Target: a band gap of 2.132 eV for HfSn3F10 (Pmmm), within 0.006 eV. To get there, the pressure is changed and each run is calculated in VASP 6.6.1 with PBE. Runs can be done only at 0, 3, 6, 9 and 12 GPa.

Starting at 0 GPa, the calculation gives 2.219 eV. With the first run at the end of the range and the result too high, the search can only go one way. 3 GPa comes next and gives 2.179 eV. Straight-line estimate: 6.5 GPa. The run at 6 GPa, nearest to it, yields 2.145 eV. The last step went the right way but not far enough. Further on, at 9 GPa, the value is 2.114 eV. Search ends without a match. 6 GPa and 9 GPa are adjacent settings, and 2.132 eV falls between their results. Neither is within the tolerance. The nearer one is 6 GPa, with 2.145 eV. Linear interpolation puts the target at about 7.3 GPa.